This search goes through 11 crystals of space group P3m1 one at a time, calculating the Debye temperature with r2SCAN+D3(BJ) in GPAW 26.7.0, until one reaches 150 K within 10 K. Each candidate's mean atomic mass, already known, is given below.

```
candidate,mean atomic mass (u)
Mg3HgSe2S2,61.95
AlGaInP3,50.74
Zn4TeS3,60.66
Zn3HgSe2S2,77.35
Al3BAs2P2,37.94
AlGaInAs3,72.72
ZnCd2Te2S,96.24
HgCdTe2,142.05
ZnHg2Te2S,125.64
AlGaInSb3,96.13
ZnCdTe2,108.25
```

The choice is guided by earlier results for crystals of space group P3m1: in these, a higher mean atomic mass usually comes with a lower Debye temperature.

For AlGaInSb3, the first candidate, the Debye temperature is 246 K.

The result is above the target, so we moved to ZnHg2Te2S, whose mean atomic mass is higher at 125.64 u. It gives 143 K.

That identifies the crystal sought, and no further candidates are needed.